### Finding the shear strain between [1-100] and [11-20] at which SnS2 (CdI2 type) reaches a target band gap

The goal is a band gap of 2.388 eV for SnS2 (CdI2 type), within 0.010 eV, by adjusting the shear strain between [1-100] and [11-20]. The runs below were done with TASK in GPAW. The atomic positions and cell shapes were taken from a prior HSE06+D3 relaxation. Only the following settings can be run: 0, +1.2, +2.4 and +3.6 %.

I started at +2.4 %, which gives 2.239 eV.

The result falls short of the target, but one point gives no direction. A run at +1.2 % gives 2.307 eV.

A straight line through the last two runs reaches the target at about -0.2 %. The nearest available setting is 0 %, which gives 2.382 eV.

That is within tolerance of the target, so the search stops here.

The full list of runs, in the order they were carried out, is below.

| strain (%) | band gap (eV) |
|---|---|
| 2.4 | 2.239 |
| 1.2 | 2.307 |
| 0 | 2.382 |